### Shear strain between [001] and [110] as a control on the mean nearest-neighbour distance of Mo (bcc)

At which shear strain between [001] and [110] does the mean nearest-neighbour distance of Mo (bcc) reach 2.672 Å, within 0.003 Å? I answer this question with calculations using PBEsol in GPAW. The available data are limited to the settings 0, +1.5, +3 and +4.5 %.

A first calculation at 0 % yields 2.709 Å. I began at one end of the range of settings, and the result there was too high. All remaining candidates lie on the opposite side, so the second run uses +1.5 %. It gives 2.690 Å. From the last two runs, a linear estimate puts the target at roughly +2.9 %. At +3 %, the nearest available setting, the result is 2.671 Å. The result falls within the tolerance, and three runs were enough to reach it.